Selecting crystals of four elements by volume per atom

Calculations with PET-OMat-S+D3(BJ) in UPET, done one candidate at a time, are used to find which of 10 crystals of four elements has a volume per atom of 11.94 Å³ within 0.70 Å³. The table lists the candidates with their known mean atomic masses.

| candidate | mean atomic mass (u) |
|---|---|
| Ga3TlGe4Te4 (Cm) | 101.2 |
| AlGaSbAs (R3m) | 73.3 |
| Zn3Cd2SeS4 (R3m) | 62.8 |
| WMo3Se2S6 (Pm) | 68.5 |
| K2MgSnF6 (C2/m) | 33.5 |
| BiSb3Te4Se2 (Cm) | 124.3 |
| CsKSn2I6 (P4/mmm) | 117.1 |
| Al3Ga4InN8 (R-3m) | 36.7 |
| Si4GeSnN8 (Pm) | 29.7 |
| Zn10Te3SeS6 (P1) | 65.4 |

The choice is guided by earlier results for crystals of four elements: those with a higher mean atomic mass mostly have a larger volume per atom.

Starting with BiSb3Te4Se2 gives 30.44 Å³. Too high a value calls for a lower mean atomic mass. The candidate Zn10Te3SeS6, with 65.4 u, is calculated next and gives 22.12 Å³. Since the result exceeds the target, K2MgSnF6 follows, its mean atomic mass being lower at 33.5 u. The result is 15.67 Å³. With the result too high, Si4GeSnN8 is chosen for its lower mean atomic mass of 29.7 u. It returns 11.71 Å³. The search ends here, since this crystal meets the target of 11.94 Å³.